At which biaxial strain in the (100) plane does the minimum direct gap of CaMgF4 (P4/mmm) come to 6.25 eV, within 0.01 eV? We determine this with PW91 in FLEUR. A relaxation with PBE provides the crystal structures used here. Calculations are possible at -2, -1, 0, +1 and +2 % and at no intermediate or further settings.

We start at +1 % and obtain 6.28 eV.

This lies above the target, and a single run does not show which way to go, so we make a second run at +2 %, which gives 6.25 eV.

The result meets the target within the tolerance, and the search stops after two runs.